The goal here is to find, among 9 crystals that contain bismuth, a crystal with a formation energy of -1.5367 eV/atom, within 0.0700 eV/atom. Each candidate is calculated separately with optB88-vdW in SIESTA.

Before the search begins, the mean atomic mass is known for every candidate. The table lists these values.

```
candidate     structure  mean atomic mass (u)
CaCdBiF          P4/nmm                 95.12
Bi4Te5Se           R-3m                155.29
LiBiCl4            C2/m                 59.62
Ni2Bi2Se3S3          R3                 86.84
Ni2SnBi           P-3m1                111.27
LaAl2BiO6           R32                 49.78
MnBiS3             C2/m                 72.02
Pd4Bi4Te3Se          R3                143.61
Ag3Bi        Cu3Au type                133.15
```

Among crystals that contain bismuth, earlier results suggest that the formation energy is mostly higher when the mean atomic mass is higher. The search makes use of this trend. First, we calculate MnBiS3. The result is -0.6490 eV/atom. Since the result is above the target, we look for a lower mean atomic mass. LaAl2BiO6, at 49.78 u, gives -3.0364 eV/atom. From a linear estimate, a mean atomic mass of about 63.75 u should hit the target. Of the remaining crystals, LiBiCl4 is closest at 59.62 u, and its result is -1.6491 eV/atom. After three runs, the search ends without a match. From the results so far and the rule that guided the search, the crystal we are looking for should have a mean atomic mass between 59.62 u and 72.02 u. However, none of the untried candidates falls in that range. The closest result was that of LiBiCl4, at -1.6491 eV/atom.